Finding the shear strain between [010] and [100] that gives CaMgCd2Cl8 (P2/m) the wanted mean nearest-neighbour distance

Which shear strain between [010] and [100] gives CaMgCd2Cl8 (P2/m) a mean nearest-neighbour distance of 2.5948 Å, within 0.0004 Å? Calculations with PBE+D3(BJ) in GPAW settle this. The workflow accepts only 0, +1.12, +2.25 and +3.38 % as settings, so the answer has to come from this list.

We start at 0 % and get 2.6036 Å. Our first run sits at an extreme setting, and its value comes out too high. Only settings on one side remain, so we try +2.25 % next, which gives 2.5978 Å. A straight line through the last two points meets the target at roughly +3.4 %. At +3.38 %, the nearest setting, we get 2.5949 Å. This meets the target of 2.5948 Å within the tolerance, which ends the search after three runs.